The target is a lattice parameter c of 4.96 Å for ScAl (CsCl type), with a tolerance of 0.04 Å. We vary the share of Sc replaced by Ni and compute each setting with PBEsol in VASP 6.6.1. We restrict the calculations to the settings 0, 33.3, 66.7 and 100 %, since the setup admits no others.

At 66.7 %, the first calculation yields 5.69 Å.
Too high. A single run gives no direction, so we add a run at 100 %, which yields 4.96 Å.
With this result inside the tolerance around the target of 4.96 Å, the search concludes after two runs.